# Target band gap for KTi2BiO6 (Fm-3m) through adjustment of the pressure

For KTi2BiO6 (Fm-3m), we search for the pressure that brings the band gap to 1.580 eV within 0.006 eV. Each run is a revPBE calculation in SIESTA. Before these calculations, the structures were relaxed with a different method, r2SCAN. Keep in mind that calculations can be run only at 0, 2, 4, 6 and 8 GPa, so the answer has to be one of these settings.

The search begins at 2 GPa, with a result of 1.486 eV.

The value is below the target. With only one point we cannot tell the direction, so we try 0 GPa next and get 1.452 eV.

Drawing a straight line through the last two results, we expect the target at about 7.5 GPa. The nearest setting we can use is 8 GPa, and it gives 1.580 eV.

This is within the tolerance, so the search ends here.